Calculations with PBEsol in the unnamed code locate the thickness of a film with (010) faces at which the mean nearest-neighbour distance of InS (Pnnm) comes to 2.6372 Å, accepting a deviation of 0.0050 Å. We compute this quantity only at 5.3, 10.7, 16 and 21.4 Å.

A first calculation at 10.7 Å gives 2.5715 Å. Being too low, this result needs a second run to indicate the direction. At 21.4 Å, we obtain 2.5429 Å. Going to the other side, to 5.3 Å, gives 2.6362 Å, as the previous step moved the wrong way. With this value inside the tolerance around the target of 2.6372 Å, the search concludes.